Finding a crystal with a given band gap among crystals of space group P1

Among 12 crystals of space group P1, one with a band gap of 9.32 eV, within 0.30 eV, was to be found. Candidates were calculated one at a time with r2SCAN in VASP. The candidates are listed below together with their mean atomic mass, known from before.

\begin{tabular}{lr}
\hline
candidate & mean atomic mass (u) \\
\hline
LaAgS2 & 77.72 \\
CdS & 72.23 \\
WS2 & 82.65 \\
HfSi7O16 & 26.29 \\
PbSe2 & 121.71 \\
K3Mg4SiF12 & 23.53 \\
PbS & 119.63 \\
Ga3AlN4 & 36.52 \\
H3F2 & 8.20 \\
NaScTe2 & 80.79 \\
SiGe & 50.36 \\
Mg7ZnS8 & 30.75 \\
\hline
\end{tabular}

For crystals of space group P1, a higher mean atomic mass has been found in earlier results to go mostly with a smaller band gap. The choice was guided by this.

For Ga3AlN4, the first candidate, the band gap came out as 2.62 eV.

Too low a result was obtained, and the next candidate, H3F2, was picked for its lower mean atomic mass of 8.20 u. Its result is 9.38 eV.

With this value the target of 9.32 eV is reached within the tolerance, and this crystal was taken as the answer after two runs.